### Target mean nearest-neighbour distance of CuBiTeO (P4/nmm): scan in biaxial strain in the (001) plane

Calculations with VASP at the PBE level are used to find the biaxial strain in the (001) plane at which CuBiTeO (P4/nmm) has a mean nearest-neighbour distance of 2.5271 Å ± 0.0005 Å. The permitted settings are -1, -0.5, 0, +0.5 and +1 %. No other values can be requested.

The search starts at 0 %, which gives 2.5223 Å.

The current value is too low. Since stretching a crystal usually moves its atoms apart, the next setting is +1 %, which gives 2.5272 Å. This is within the tolerance, and the search ends.